To find the strain along [001] under uniaxial stress at which ZrNbCN (P4mm) attains a transverse strain of -0.26 %, within 0.05 %, we performed a series of r2SCAN calculations with the unnamed code. Since runs are possible only at -3, -1.5, +1.5 and +3 %, the answer is restricted to these values.

At +3 %, the initial run gives -0.53 %. It is known that a crystal that is stretched in one direction usually shrinks across it. As the current result was too low, this pointed to -1.5 % as the next setting, and the run there gave 0.23 %. A straight line through the last two results reaches the target at about +1.4 %. The nearest available setting is +1.5 %, which gives -0.26 %. The result is thus within the tolerance, and the search concluded after three runs in total.